Ge3N4 (P31c): the strain along [0001] under uniaxial stress that gives a volume per atom of 12.84 Å³ within 0.01 Å³ is sought. Each run uses SevenNet-0 in SevenNet. We can compute at 0, +1.2, +2.4 and +3.6 %, and at no setting in between.

First run at 0 % gives 12.76 Å³. As stretching a crystal usually gives it more volume, a value that is too low calls for a step toward +2.4 %. That run gives 12.91 Å³.

Drawing a line through the last two results gives about +1.3 %. At +1.2 % the result is 12.84 Å³. This is within tolerance of the target, so the search ends.